## Screening crystals of three elements by band gap

The task: among 11 crystals of three elements, find one with a band gap of 3.895 eV, within 0.100 eV. Each candidate is calculated in turn with HSE06 in PySCF 2.15.1. Before these calculations, the crystal structures had been relaxed with another method, PBEsol.

The mean atomic mass of each candidate is already known:

| candidate | structure | mean atomic mass (u) |
|---|---|---|
| RbLaS2 | R-3m | 72 |
| K4H3I | Pm-3m | 36 |
| TiNF | half-Heusler | 27 |
| Pb2SeS | R-3m | 131 |
| Zn3HgTe4 | P-43m | 113 |
| Cd3HgTe4 | P-43m | 131 |
| Al2SbP | P3m1 | 52 |
| AlIn2As3 | P3m1 | 80 |
| LiGaTe2 | I-42d | 83 |
| Hg4TeSe3 | P-43m | 146 |
| AlBAs2 | P-4m2 | 47 |

The choice is guided by earlier results. In crystals of three elements, a higher mean atomic mass mostly comes with a smaller band gap. The first candidate is Hg4TeSe3. Its band gap comes out at 0.000 eV. Below target, so the search turns to a lower mean atomic mass. K4H3I has 36 u and gives 4.021 eV. Next comes a linear estimate: a mean atomic mass of about 39 u. That points to AlBAs2, whose mean atomic mass is 47 u. It gives 1.412 eV. The search ends here without a match. From the results so far and the rule behind the search, the wanted crystal should have a mean atomic mass between 36 u and 47 u. None of the untried candidates falls in that range. The closest result came from K4H3I, at 4.021 eV.